# Finding the strain along [0001] under uniaxial stress that gives Ru (hcp) a chosen volume per atom

Our target is a volume per atom of 13.40 Å³ for Ru (hcp), within 0.01 Å³. We vary the strain along [0001] under uniaxial stress and calculate each setting with PBEsol in the unnamed code. We restrict the search to -2, -1, 0, +1 and +2 %, since these are the only settings at which a run is possible.

We start with -2 % and obtain 13.19 Å³. The value so far is too low. Since stretching a crystal usually gives it more volume, we move to 0 %, which gives 13.32 Å³. We fit a straight line to the last two runs and read off about +1.2 %. The run at +1 %, nearest to that, gives 13.39 Å³. We are now within the tolerance, so no further run is needed. The search takes three runs in total.